### Locating the number of layers at which SnO (P4/nmm) attains a required ionisation energy

Using CP2K with LDA, we determined which number of layers brings the ionisation energy of SnO (P4/nmm) to 4.51 eV, allowing a deviation of 0.03 eV. All calculations used structures that had been relaxed beforehand with r2SCAN+rVV10. Runs are available at 1, 2, 3 and 4 layers and at no other settings.

A calculation at 3 layers gives a value of 4.57 eV.

The value is too high. A further run at 2 layers was needed to determine the direction of the trend, and gives 4.81 eV.

This moves away from the target. Going in the opposite direction to 4 layers yields 4.49 eV.

The search therefore ends at 4 layers, with 4.49 eV, after three runs.

The table below lists all the calculations described above in the order in which they were carried out.

| layers | ionisation energy (eV) |
|---|---|
| 3 | 4.57 |
| 2 | 4.81 |
| 4 | 4.49 |